**Si6GeSn (R3m): setting the lattice parameter c by means of the pressure**

Which pressure brings the lattice parameter c of Si6GeSn (R3m) to 9.5278 Å, within 0.0070 Å, was established by successive LDA calculations with CP2K. Calculations are available only at 0, 1, 2 and 3 GPa, so the search is confined to these settings.

A first run at 3 GPa produces 9.4740 Å.

Because pressure usually shortens the lattice parameters, a result that is too low points to the side of the range where 1 GPa lies, and the run at that setting gave 9.5432 Å.

The target lies between the results at 1 GPa and 3 GPa, so the next calculation is made at 2 GPa, between them. It gives 9.5078 Å.

No available setting meets the target of 9.5278 Å within the tolerance. It falls between the results of the adjacent settings 1 GPa and 2 GPa, of which 1 GPa comes closest with 9.5432 Å. Linear interpolation between them places the target at roughly 1.4 GPa.